Task: find the biaxial strain in its plane at which the ionisation energy of ScAlCl6 (single layer) reaches 8.31 eV, within 0.01 eV. Calculations with LDA in GPAW 26.7.0 answer this. Geometries come from an earlier relaxation with r2SCAN. Permitted settings for the runs are 0, +0.75, +1.5 and +3 %. Intermediate values are not available.

The search begins at 0 %, with a result of 8.20 eV. The opening run at the end of the available range fell short of the target. With one side excluded, +0.75 % is tried next. It gives 8.24 eV. A straight-line estimate gives about +2.06 %. The nearest setting, +1.5 %, yields 8.27 eV. A linear estimate from the last two runs puts the target at about +2.50 %. The run at +3 %, the closest setting, gives 8.31 eV. With this result inside the tolerance, the search ends. It took four runs.